Calculations with PBE in the unnamed plane-wave code are used to determine the biaxial strain in the (0001) plane at which BaSrO2 (R-3m) reaches a density of 5.68 g/cm³, allowing a deviation of 0.02 g/cm³. Calculations are available only at -4.5, -3, -1.5 and 0 %, so the answer can be given only in terms of these settings.

At 0 %, the initial run produces 5.46 g/cm³. The value obtained so far is too low, and since stretching a crystal usually lowers its density, the next run was placed at -3 %, which gave 5.69 g/cm³. This falls within the tolerance around the target of 5.68 g/cm³, so the search closes after two runs.